We are looking for a crystal among 11 crystals that contain hafnium whose formation energy is -0.826 eV/atom to within 0.100 eV/atom. The formation energy is calculated for one candidate after another, using r2SCAN in GPAW.

The following table gives, for each candidate, the volume per atom found in earlier calculations.

```
candidate   structure  volume per atom (Å³)
HfMoCN            R3m                11.140
HfGa2          P6/mmm                17.336
ZrHf2O6          Immm                10.834
Hf2N           rutile                15.423
HfTaSi2        P4/mmm                17.954
ZrHfTi2Se8       C222                24.998
Hf4Ta2CN5       P-3m1                11.401
Hf2TiSiO8          Pm                10.856
HfRu        CsCl type                16.926
Hf2SiGeO8        C2/m                10.582
BaSrHfGeO6      F-43m                12.780
```

Earlier results for crystals that contain hafnium show that those with a larger volume per atom mostly have a higher formation energy. We used this to guide our choice of candidates.

1. First we calculate Hf2N, which gives -1.349 eV/atom.
2. That is too low. The next candidate should have a larger volume per atom, so we choose HfGa2, with 17.336 Å³, and obtain -0.363 eV/atom.
3. The last two results define a straight line, which meets the target at a volume per atom of about 16.438 Å³. Of the remaining candidates, HfRu with 16.926 Å³ is nearest to this, and it gives -0.870 eV/atom.

So this is the crystal that was sought, and the search ends at this point.